A sequence of runs with PBE in the unnamed plane-wave code is carried out to identify the biaxial strain in the (0001) plane at which the density of GaInAs2 (R3m) equals 5.283 g/cm³ within 0.008 g/cm³. The settings considered here are restricted to -1, -0.5, 0, +0.5 and +1 %.

The first run, at 0 %, yields 5.208 g/cm³. It is known that stretching a crystal usually lowers its density. With the current value too low, the calculation was therefore repeated at −1 %, which yielded 5.287 g/cm³.

This lies within the tolerance, and the search was concluded after two runs. Interpolated between the calculated points, exactly 5.283 g/cm³ would be obtained at approximately −0.949 %.